# Finding the strain along [100] under uniaxial stress that gives MnCdTeSe (Cm) its target band gap

Task for MnCdTeSe (Cm): tune the strain along [100] under uniaxial stress until the band gap hits 0.465 eV, within 0.006 eV. All runs use LDA in SIESTA. Before these calculations, another method, PBEsol, relaxes the crystal structures. The setup allows runs at -1.5, -0.75, 0, +0.75 and +1.5 % and at no other settings.

Starting point 0 %. Result: 0.443 eV. Below target, direction unknown. Second run at +0.75 %: 0.409 eV. We fit a straight line to the last two runs, which hits the target near −0.49 %. The run at −0.75 %, closest to that, gives 0.468 eV. That is within the tolerance. The search takes three runs in total.